**A target density among crystals that contain hafnium**

Among 10 crystals that contain hafnium, the aim is to find one whose density equals 12.297 g/cm³ to within 0.200 g/cm³. Candidates are calculated one after another with PET-MAD-S 1.6 in UPET.

The mean atomic mass of each candidate is already known and is listed below.

| candidate | structure | mean atomic mass (u) |
|---|---|---|
| HfTaMoC3 | C2/c | 81.90 |
| HfNi | Cmcm | 118.59 |
| Hf2WMoO10 | Pm | 56.91 |
| Hf2Ti3C5 | R-3m | 56.06 |
| HfTaCN | P3m1 | 96.36 |
| HfTaAl4 | F-43m | 77.89 |
| HfSi3Ge2N8 | Cc | 37.15 |
| HfMoSi | Pnma | 100.84 |
| HfTiSi | P6_3/mmc | 84.81 |
| HfSnH4 | R-3m | 50.21 |

The choice of candidates is guided by earlier results for crystals that contain hafnium, in which a higher mean atomic mass mostly coincides with a higher density.

The calculation for HfTiSi, taken first, yields 8.442 g/cm³. To raise the value, the next candidate is HfNi, with a higher mean atomic mass of 118.59 u. Its result is 12.334 g/cm³. With this result the search for a crystal matching 12.297 g/cm³ is complete.